Dependence of the effective hole mass of FeAsO3 (R3m) on shear strain between [1-100] and [0001]

At which shear strain between [1-100] and [0001] does the effective hole mass of FeAsO3 (R3m) come to 1.51 mₑ, within 0.01 mₑ? We answer this with PBE calculations in VASP. Calculations are available only at 0, +2.25, +4.5 and +6.75 %.

At +2.25 %, the first calculation yields 1.44 mₑ. The value is too low. One run cannot indicate the direction, so we add a second run at 0 %, which gives 1.51 mₑ. The result meets the target of 1.51 mₑ within the tolerance, ending the search after two runs.